This search concerns Cd4Hg2Se5S (P3m1): which strain along [0001] under uniaxial stress brings its volume per atom to 28.678 Å³, within 0.010 Å³? Each run is a calculation with r2SCAN in VASP. Runs may be made at -1, -0.5, 0, +0.5 and +1 %. No other settings are possible.

Starting at −1 %, the result is 28.494 Å³. As stretching a crystal usually gives it more volume, and the present result is too low, the setting 0 % lies on the appropriate side. Its run gives 28.596 Å³.

A linear estimate through the two latest runs gives about +0.80 %. The run at the nearest setting, +1 %, yields 28.701 Å³. With the target between the values at 0 % and +1 %, the next setting is +0.5 %. It yields 28.649 Å³. Since +0.5 % and +1 % are neighbours among the available settings and bracket the target of 28.678 Å³ without either meeting the tolerance, no suitable setting exists. The better of the pair is +1 %, which gives 28.701 Å³. A linear fit between the two results puts the crossing at about +0.78 %.